The aim is to find the share of Sr replaced by Ca that brings the mean nearest-neighbour distance of SrSe (rock salt) to 2.933 Å, within 0.008 Å. Each run is a PET-OMAD-S calculation in UPET 0.3.1. For reference, the available settings are 0, 25, 75 and 100 %, and no others.

We begin at 25 %, which gives 3.063 Å. Since the result is too high and the direction is not yet known, the next run is at 75 %. It yields 2.980 Å.

The last step went the right way but not far enough, so the next run is at 100 %, further on. It gives 2.934 Å. The result meets the target within the tolerance, which ends the search after three runs.

For reference, the runs above are collected below in the order they were made.

| share replaced (%) | mean nearest-neighbour distance (Å) |
|---|---|
| 25 | 3.063 |
| 75 | 2.980 |
| 100 | 2.934 |